## Finding the thickness of a film with (001) faces that gives RbBH4 (F-43m) the electron affinity we want

Which thickness of a film with (001) faces gives RbBH4 (F-43m) an electron affinity of 0.90 eV, to within 0.01 eV? We find out by calculating with PBE+D3 in Quantum ESPRESSO 7.5. We take the crystal structures as relaxed beforehand with PBE, and compute everything here on top of them. We can only run calculations at 7, 10.4, 13.9 and 17.4 Å, so those are the settings we have to work with.

We start at 13.9 Å and get 0.92 eV.

We're above the target, but with a single run we can't tell which direction helps. So we run at 17.4 Å and get 0.90 eV. That is within the tolerance, so we stop here after two runs.